I searched 10 crystals that contain silver for one with a band gap of 2.284 eV, allowing 0.090 eV either way. The band gap of each candidate came from a separate r2SCAN calculation in VASP 6.6.1.

The table below lists the formation energy for each candidate, as known from earlier calculations.

```
candidate        structure  formation energy (eV/atom)
Ag5AuSn6             P-3m1                      0.0423
YAgSi                P-62m                     -0.6564
InCdAgSe3               Cc                     -0.5938
RbAgSe        half-Heusler                     -0.4571
Ta2Al5Ag            P4/mmm                     -0.1137
CuAgSe                Cmcm                     -0.1134
Mg4GaInAg2S8          Amm2                     -1.1301
CuAgBi2O4            P-6m2                     -0.8555
TaNbAg2O6               R3                     -2.1881
BaAg2S2             I4/mmm                     -1.0387
```

A helpful pattern from earlier work on crystals that contain silver is that those with a higher formation energy mostly have a smaller band gap. We can use that to decide which candidate to try.

For the first run I took YAgSi, and the result is 0.000 eV. The result is below the target. I therefore moved to a crystal with a lower formation energy, namely TaNbAg2O6 (-2.1881 eV/atom), which gives 2.260 eV. This is close enough to the target of 2.284 eV, so the search ends here, after two runs.